We look for a transverse speed of sound of 1.63 km/s, within 0.08 km/s, among 14 crystals of space group P4/nmm, calculating one candidate at a time with PET-OMAD-S in UPET. Earlier calculations give the volume per atom of each candidate:

```
candidate  volume per atom (Å³)
TaMoN                      12.1
WSiAs                      15.1
LiBeAs                     14.1
NaBe2Ge2                   15.2
WMoO6                      13.9
KMgBi                      32.9
LiBeSb                     17.4
KMgSb                      31.1
LiBeP                      12.8
LaAuSb2                    25.3
TiSiSe                     15.7
NaLiS                      17.2
Cu2As                      13.7
TiAu                       16.4
```

Earlier results for crystals of space group P4/nmm show that those with a larger volume per atom mostly have a lower transverse speed of sound. We use this to guide the choice.

1. Starting with WMoO6, we get a transverse speed of sound of 3.80 km/s.
2. To come down, we choose KMgSb, whose volume per atom is larger, at 31.1 Å³. Its result is 2.09 km/s.
3. That is too high, so the next crystal should have a larger volume per atom: KMgBi, with 32.9 Å³. It gives 1.65 km/s.

This is the crystal we were looking for.